At which biaxial strain in the (001) plane does the mean nearest-neighbour distance of Hf2TiN3 (Immm) come to 2.1909 Å, to within 0.0020 Å? Calculations with PET-OMat-S in UPET 0.3.1 are used to answer this. Calculations are available only at the following settings: -1.6, -0.8, 0, +0.8 and +1.6 %.

Starting at +0.8 %, the value obtained is 2.2227 Å. So far the result is too high. It is known that stretching a crystal usually moves its atoms apart. The search therefore moves to −0.8 %, which yields 2.2075 Å. Linear estimation from the two latest results suggests a setting of about −2.55 %. The nearest one available, −1.6 %, returns 2.1911 Å. With this result inside the tolerance, the search is complete after three runs.